**Search over biaxial strain in its plane for a target minimum direct gap of ScGe2SbSe5 (single layer)**

Calculations with PBEsol in GPAW are used to find the biaxial strain in its plane at which the minimum direct gap of ScGe2SbSe5 (single layer) comes to 0.76 eV, within 0.01 eV. Runs are possible at -3, -1.5, 0, +1.5 and +3 % and at no other settings.

A first run was made at 0 %, giving 0.70 eV.

A second run at -1.5 % was needed, because the value was too low and one run alone gives no direction. It yielded 0.72 eV.

The linear estimate based on the last two runs is about -4.5 %. Since -3 % is the nearest available setting, it was chosen, giving 0.76 eV.

The result lies within the tolerance of the target, and no further runs are made. In total, three runs were required.